**Search over biaxial strain in the (001) plane for a target density in Ti8CN7 (Cmmm)**

Which biaxial strain in the (001) plane gives Ti8CN7 (Cmmm) a density of 5.083 g/cm³, within 0.010 g/cm³? Runs with r2SCAN in VASP 6.6.1 are used to find it. Runs are available only at 0, +1, +2 and +3 %.

At 0 %, the first run gives 5.330 g/cm³.

So far the result is too high. Because stretching a crystal usually lowers its density, the search moved to +1 %. That run gave 5.246 g/cm³.

The last two runs, joined by a straight line, point to about +2.9 %. The next run is at +3 %, the nearest setting. It gives 5.087 g/cm³.

This is within the tolerance of the target, so the search stops.